Li3Al2Bi2 (C2/m): setting the mean nearest-neighbour distance by biaxial strain in the (100) plane

The aim is to find the biaxial strain in the (100) plane at which the mean nearest-neighbour distance of Li3Al2Bi2 (C2/m) reaches 2.793 Å, to within 0.001 Å. Calculations with PET-OMAD-S in UPET 0.3.1 are used for this. Runs can be performed only at -2.4, -1.6, -0.8 and 0 %.

At −0.8 %, the first result is 2.802 Å. −1.6 % is chosen next because the value is too high and stretching a crystal usually moves its atoms apart. It gives 2.797 Å. The straight line through the two most recent runs meets the target at about −2.24 %. At −2.4 %, the nearest setting, the result is 2.793 Å. This is within the tolerance, so the search ends.